# Exercise: a search through crystals of space group C222 that contain silicon for a chosen longitudinal speed of sound

In this exercise, we search 10 crystals of space group C222 that contain silicon for one with a longitudinal speed of sound of 7.07 km/s, to within 0.09 km/s. Each candidate is calculated separately with PET-OMAD-S in UPET 0.3.1. For each candidate, the mean nearest-neighbour distance is known from earlier calculations, as shown in the table.

| candidate | mean nearest-neighbour distance (Å) |
|---|---|
| TiV2Si6 | 2.48 |
| Si3GeC2 | 2.00 |
| Ti2WMoSi8 | 2.50 |
| Sr3CaSi8 | 2.59 |
| Ti2TaSi6 | 2.54 |
| HfNb2Si6 | 2.59 |
| TiTa2Si6 | 2.54 |
| SrCa3Si8 | 2.56 |
| ZrTi2TaSi4Ge4 | 2.59 |
| TiNb2Si6 | 2.55 |

We pick candidates with one trend in mind. In earlier results for crystals of space group C222 that contain silicon, a larger mean nearest-neighbour distance mostly came with a lower longitudinal speed of sound.

Starting with Sr3CaSi8, we get a longitudinal speed of sound of 5.66 km/s. The value is too low, so we choose TiV2Si6, which has a smaller mean nearest-neighbour distance of 2.48 Å. The calculation gives 8.43 km/s. The value is too high, so we choose SrCa3Si8, which has a larger mean nearest-neighbour distance of 2.56 Å. The calculation gives 6.20 km/s. Since we are below the target, we move to a smaller mean nearest-neighbour distance and try Ti2WMoSi8, with a mean nearest-neighbour distance of 2.50 Å. This gives 7.29 km/s. We need a lower result, which points to a larger mean nearest-neighbour distance. Ti2TaSi6, with 2.54 Å, gives 7.06 km/s. That is close enough to the target of 7.07 km/s, so the search ends with this crystal after five runs.